This section describes a search for the biaxial strain in the (0001) plane that brings the density of SiC (P3m1) to 3.350 g/cm³, with a tolerance of 0.010 g/cm³. All runs use PBEsol in GPAW 26.7.0. Runs are possible at the following settings only: -3.6, -2.4, -1.2 and 0 %.

At -3.6 %, a value of 3.418 g/cm³ is obtained in the first run. The value obtained so far is too high. Since stretching a crystal usually lowers its density, the next run is made with -1.2 %, which gives 3.273 g/cm³.

From a linear estimate based on the last two results, the target is expected near -2.5 %. The closest setting that can be used is -2.4 %, where 3.345 g/cm³ is obtained. The search therefore ends, the target of 3.350 g/cm³ having been reached within the tolerance after three runs.